The task is to find, among 12 crystals that contain magnesium, a crystal whose band gap is 3.5 eV within 0.3 eV. Each candidate is computed in turn with LAK in VASP 6.6.1. Before starting, we collect the mean nearest-neighbour distance of each candidate from earlier calculations in a table.

```json
[
  {"candidate": "MgGeN2", "structure": "R-3m", "mean nearest-neighbour distance (Å)": 2.085},
  {"candidate": "Rb2CaMgF6", "structure": "Fm-3m", "mean nearest-neighbour distance (Å)": 2.218},
  {"candidate": "MgH2", "structure": "rutile", "mean nearest-neighbour distance (Å)": 1.937},
  {"candidate": "BaMgSi", "structure": "P4/nmm", "mean nearest-neighbour distance (Å)": 3.032},
  {"candidate": "MgPbS2", "structure": "P4/mmm", "mean nearest-neighbour distance (Å)": 2.873},
  {"candidate": "Mg3SeO2", "structure": "P-3m1", "mean nearest-neighbour distance (Å)": 2.292},
  {"candidate": "MgHgSe2", "structure": "R3m", "mean nearest-neighbour distance (Å)": 2.624},
  {"candidate": "MgCdSe2", "structure": "P3m1", "mean nearest-neighbour distance (Å)": 2.617},
  {"candidate": "MgScSe2I", "structure": "I-4m2", "mean nearest-neighbour distance (Å)": 2.690},
  {"candidate": "MgS", "structure": "rock salt", "mean nearest-neighbour distance (Å)": 2.603},
  {"candidate": "CaMg2BiP", "structure": "P3m1", "mean nearest-neighbour distance (Å)": 2.769},
  {"candidate": "Mg2P2O7", "structure": "C2/m", "mean nearest-neighbour distance (Å)": 1.620}
]
```

Earlier results for crystals that contain magnesium show that those with a larger mean nearest-neighbour distance mostly have a smaller band gap. This guides the choice of the next candidate. Starting with Rb2CaMgF6, the calculation gives a band gap of 7.9 eV. To bring the result down, the search picks a crystal with a larger mean nearest-neighbour distance: MgPbS2 (2.873 Å). It gives 0.4 eV. The last two results, joined by a straight line, point to a mean nearest-neighbour distance of about 2.602 Å. Nearest among those left is MgS (2.603 Å), which yields 3.7 eV. With this crystal the search ends after three runs.